Share of O replaced by S required for a given mean nearest-neighbour distance of ZnPt3O6 (Cmmm)

Calculations with PBE in the unnamed plane-wave code determine which share of O replaced by S brings the mean nearest-neighbour distance of ZnPt3O6 (Cmmm) to 2.247 Å, within 0.010 Å. The available settings are restricted to 0, 16.7, 66.7, 83.3 and 100 %.

The search starts at 66.7 %, which gives 2.220 Å. Too low. A second run at 16.7 % is needed to see which way the value moves. It gives 2.043 Å. Since the result moved away from the target, the search turns to 100 %. It gives 2.375 Å. The results at 66.7 % and 100 % bracket the target. The next run, at 83.3 %, gives 2.248 Å. This is within the tolerance of the target, and the search stops after four runs.